Among 13 crystals that contain oxygen, we look for one with a band gap of 1.43 eV, within 0.20 eV, calculating the band gap with PBE+D3 in VASP for one candidate at a time. Structural relaxation was carried out separately, with r2SCAN, ahead of these calculations.

The table below gives the mean atomic mass of each candidate, which is known beforehand.

```
candidate    structure  mean atomic mass (u)
GeO2            P3_221                 34.88
Zn2Cd3Sn3O8         C2                 59.51
LaClO           P4/nmm                 63.45
Li2SO4          P2_1/c                 15.71
Au2O3             Fdd2                 88.39
KAg2AsO4         I-42m                 49.22
Ca5ZnO6          P-6m2                 30.15
Li2SeO4         P2_1/c                 22.41
Cd3Cu2Sn3O8         C2                 59.28
Mg2ZnHgO4         Amm2                 47.32
Li4SeSO8           P-1                 19.06
In2Ge2O7         Fd-3m                 44.26
Mg2Cd3Sn3O8         C2                 54.37
```

In earlier results for crystals that contain oxygen, candidates with a higher mean atomic mass mostly had a smaller band gap, so we let the mean atomic mass steer the search. The search starts with GeO2, which gives 3.52 eV. Being above the target, this calls for a candidate with a higher mean atomic mass. Mg2Cd3Sn3O8, at 54.37 u, gives 0.82 eV. A straight line through the last two results puts the target at a mean atomic mass of about 49.97 u. Of the candidates left, KAg2AsO4 comes nearest, with 49.22 u, and it gives 0.22 eV. Against expectation, the value for KAg2AsO4 moved away from the target, so the mean atomic mass is only part of the picture. We continue nonetheless. Being below the target, this calls for a candidate with a lower mean atomic mass. In2Ge2O7, at 44.26 u, gives 1.47 eV. This is within the tolerance of the target value, so this crystal is the one we were looking for, found after four runs.